**Crystals of space group C2 selected by band gap**

Calculations with PBEsol in the unnamed code, carried out for one candidate at a time, are used to find which of 12 crystals of space group C2 has a band gap of 0.44 eV within 0.10 eV.

The table below lists the formation energy of each candidate, taken from earlier calculations.

| candidate | formation energy (eV/atom) |
|---|---|
| Li4VCO6 | -2.04 |
| Mg2Ge2AsP3 | -0.28 |
| Cd2Si2AsP3 | -0.18 |
| Si4Sn | 0.07 |
| Si2Ge5Sn2Pb | 0.10 |
| TaSi5Ge6 | 0.29 |
| Al2Ga2InSb4As | -0.13 |
| Al2Au2SeS3 | -0.58 |
| In2Cu2Se3S | -0.43 |
| SiGe2SnO8 | -1.87 |
| SnSiO4 | -2.07 |
| SiC3O8 | -1.41 |

For crystals of space group C2, previous results show a smaller band gap in most cases where the formation energy is higher. This relation directs the search.

Calculated first, SiGe2SnO8 has a band gap of 2.93 eV.

Since the result is too high, Al2Au2SeS3 is chosen next for its higher formation energy (-0.58 eV/atom). Its calculation yields 1.59 eV.

A result above the target calls for a crystal with a higher formation energy. The next candidate, Si4Sn (0.07 eV/atom), gives 0.43 eV.

The result matches the target of 0.44 eV within the tolerance, so this is the crystal that was looked for.